Calculations with PBE in VASP were used to find the share of Cs replaced by Rb at which Cs2PdBiAs (Amm2) attains a mean nearest-neighbour distance of 2.9761 Å, within 0.0020 Å. Results can be obtained at 0, 25, 50, 75 and 100 %, and at no other settings.

The first run, at 50 %, gave 3.0019 Å. The result exceeds the target. Since one run cannot indicate the direction, a further run was made at 0 %, which yielded 3.0201 Å.

Since the last step led away from the target, the setting was changed to 75 %, on the other side, yielding 2.9877 Å. The change was in the correct direction but insufficient. A run at 100 %, further along, gave 2.9771 Å. As this falls within the tolerance, no further settings were examined.